# Searching crystals of four elements for a target effective electron mass

Here there are 9 crystals of four elements, and the goal is the one whose effective electron mass comes to 0.975 mₑ, within 0.040 mₑ. Each candidate is calculated separately with WC, using SIESTA 5.4.2. The crystal structures were relaxed beforehand with HSE06, and these calculations start from those structures.

The earlier calculations give us the band gap of every candidate, as the table shows:

| candidate | structure | band gap (eV) |
|---|---|---|
| LaYSi2O7 | C2/c | 4.635 |
| ScZrTaO6 | P4_2nm | 3.193 |
| MgCu2GeSe4 | I-4 | 0.330 |
| BaHfAl2O6 | R32 | 3.191 |
| CdCu2GeS4 | Aem2 | 0.332 |
| BaTiAl2O6 | R32 | 1.724 |
| GaInAg2O4 | P2/c | 0.373 |
| Mg2Zn3TeSe4 | R3m | 0.594 |
| BaZrAl2O6 | R32 | 3.084 |

So, going by earlier results for crystals of four elements, a larger band gap mostly means a larger effective electron mass, and that is how the candidate is chosen.

The first calculation is for ScZrTaO6, and the result is 1.351 mₑ.

The result is too high, so a crystal with a smaller band gap comes next: BaTiAl2O6, with a band gap of 1.724 eV. It gives 0.980 mₑ.

With that result, close to 0.975 mₑ, this crystal is the one the search was looking for.